Finding a wanted formation energy among crystals that contain lutetium

This section looks for a formation energy of -3.5079 eV/atom among 13 crystals that contain lutetium, with a tolerance of 0.1000 eV/atom. Calculations use PBEsol in SIESTA and are done one by one.

Earlier calculations give the volume per atom for each candidate. These values are listed below.

```json
[
  {"candidate": "LuGaAsP", "structure": "Pmm2", "volume per atom (Å³)": 25.69},
  {"candidate": "LuYAl2O6", "structure": "Imm2", "volume per atom (Å³)": 10.05},
  {"candidate": "LuAlO3", "structure": "R3c", "volume per atom (Å³)": 9.98},
  {"candidate": "LuMgNO", "structure": "P4/mmm", "volume per atom (Å³)": 11.83},
  {"candidate": "Lu3CuTe2S3", "structure": "P-62m", "volume per atom (Å³)": 34.88},
  {"candidate": "LuTiSeO6", "structure": "P312", "volume per atom (Å³)": 11.84},
  {"candidate": "LuTaS2", "structure": "P-6m2", "volume per atom (Å³)": 20.20},
  {"candidate": "Lu2GeTe", "structure": "I-42d", "volume per atom (Å³)": 34.55},
  {"candidate": "LuAl2GaO6", "structure": "R3", "volume per atom (Å³)": 10.01},
  {"candidate": "BaLu2Ti", "structure": "P-6m2", "volume per atom (Å³)": 27.82},
  {"candidate": "LuYAl6", "structure": "P4/mmm", "volume per atom (Å³)": 18.25},
  {"candidate": "RbLuS2", "structure": "R-3m", "volume per atom (Å³)": 25.39},
  {"candidate": "Ba2LuSbO6", "structure": "Fm-3m", "volume per atom (Å³)": 14.64}
]
```

For crystals that contain lutetium, a larger volume per atom mostly goes with a higher formation energy. The choice of candidate follows this.

A first calculation on LuTaS2 gives -1.1262 eV/atom. This is too high. A crystal with a smaller volume per atom is next: LuAlO3, with 9.98 Å³. It gives -3.5085 eV/atom. This crystal is the one that was looked for.